Using PBE in VASP, we search for the strain along [0001] under uniaxial stress at which the mean nearest-neighbour distance of MoN (P6_3/mmc) equals 2.1594 Å within 0.0010 Å. In this exercise, calculations are limited to -4.5, -3, -1.5 and 0 %.

At 0 %, the first calculation gives 2.1661 Å.

We move to -1.5 %, since the value so far is too high and stretching a crystal usually moves its atoms apart. This run gives 2.1588 Å.

We are within the tolerance now, so the search stops here after two runs.